The strain normal to the plane of MoSeS (P-3m1) as we varied the biaxial strain in the (0001) plane

We used UPET with PET-OMat-S+D3(BJ) to work out which biaxial strain in the (0001) plane gave MoSeS (P-3m1) a strain normal to the plane of -0.373 %, allowing 0.080 % either way. Only the settings -1.6, -0.8, +0.8 and +1.6 % are admissible for the calculations.

We started at -1.6 % and got 0.772 %. At this point the value was too high. We knew that a crystal that is stretched in a plane usually gets thinner across it, so we moved to +0.8 %, which gave -0.402 %.

This was close enough to -0.373 %, so no further runs were needed. By interpolation between the runs, the setting for exactly -0.373 % was about +0.741 %.